## Screening crystals of three elements for a target minimum direct gap

This section searches 14 crystals of three elements for a minimum direct gap of 1.879 eV, with a tolerance of 0.200 eV. The minimum direct gap is calculated for each candidate in turn, with HSE06@PBE in GPAW. Structural relaxation was done beforehand with PBE, a different method from that of the calculations themselves. The candidates and their known mean atomic mass are as follows:

| candidate | mean atomic mass (u) |
|---|---|
| MgCd2Se3 (I-4m2) | 81.01 |
| HfSi5C6 (P3m1) | 32.58 |
| In2Ge2O7 (C2/m) | 44.26 |
| Na3Ag2F5 (Immm) | 37.97 |
| Rb2PdCl6 (Fm-3m) | 54.45 |
| La3YO6 (P3m1) | 60.16 |
| Hg4PbS5 (Imm2) | 116.99 |
| W3MoO12 (R-3) | 52.47 |
| Al5GaP6 (Cm) | 32.54 |
| TaAl3O7 (Cmmm) | 33.99 |
| Li6Hf2O7 (C2/c) | 34.04 |
| Al3BiO6 (Pm) | 38.59 |
| Mg7ZnO8 (P2/m) | 22.72 |
| ZnCdTe2 (Pmc2_1) | 108.25 |

In earlier results for crystals of three elements, mean atomic mass and minimum direct gap have mostly moved in opposite directions, a higher mean atomic mass going with a smaller minimum direct gap. This helps decide which candidate to try.

For the first candidate, La3YO6, the result is 5.933 eV.

That is too high, so a crystal with a higher mean atomic mass comes next: Hg4PbS5, whose mean atomic mass is 116.99 u. It gives 1.448 eV.

Joining the last two results with a straight line points to a mean atomic mass of roughly 111.53 u. Of those left, ZnCdTe2, at 108.25 u, is nearest. It gives 1.525 eV.

Since the value is too low, the search turns to a lower mean atomic mass, choosing MgCd2Se3 (81.01 u). It gives 1.876 eV.

This is the crystal the search was looking for, found after four runs.